# Finding a crystal with a given minimum optical phonon frequency among crystals that contain silicon

Which of 8 crystals that contain silicon has a minimum optical phonon frequency of 126.3 cm⁻¹, within 4.0 cm⁻¹? We calculate the minimum optical phonon frequency with rVV10 in the unnamed plane-wave code, one candidate at a time.

The table below lists the bulk modulus for each candidate, taken from earlier calculations.

```
candidate        structure  bulk modulus (GPa)
Cr2SiGeSe6              R3               37.85
SiH22C16Br6N2F2        P-1               13.68
In2SiS3                P-1               19.75
SiS2             CdI2 type               45.85
Cr2SiGeS6               R3               43.49
SiSbTe3                R-3               26.78
ScSiSe3                R-3               33.14
Cr2SiGeTe6              R3               31.80
```

To choose the next candidate, we use a trend seen in earlier results for crystals that contain silicon: those with a higher bulk modulus mostly have a higher minimum optical phonon frequency.

1. For SiS2, our first candidate, the calculation gives 221.8 cm⁻¹.
2. Since we are above the target, we move to a lower bulk modulus and try Cr2SiGeTe6, with a bulk modulus of 31.80 GPa. This gives 73.0 cm⁻¹.
3. A linear estimate gives a bulk modulus of about 36.83 GPa for the target. The nearest remaining candidate is Cr2SiGeSe6 (37.85 GPa), which gives 97.8 cm⁻¹.
4. The last two results, joined by a straight line, point to a bulk modulus of about 44.80 GPa. Among those left, Cr2SiGeS6 is closest at 43.49 GPa. It gives 125.2 cm⁻¹.

We are within the tolerance now, so the search stops here with this crystal after four runs.